For AgCl (rock salt), we search for the biaxial strain in the (111) plane at which the minimum direct gap equals 2.92 eV within 0.01 eV. All runs use PBEsol in Quantum ESPRESSO. Only 0, +0.8, +1.6 and +2.4 % are available as settings for the runs.

At 0 %, the first calculation yields 3.06 eV. The run at the extreme setting returns a value above the target. This leaves settings on one side only, and the next candidate there is +1.6 %. It yields 2.97 eV.

The linear estimate from the last two runs points to about +2.49 %. We run at +2.4 %, the closest available setting, and obtain 2.92 eV. We accept this result, since it falls within the tolerance around the target 2.92 eV. The search ends after three runs.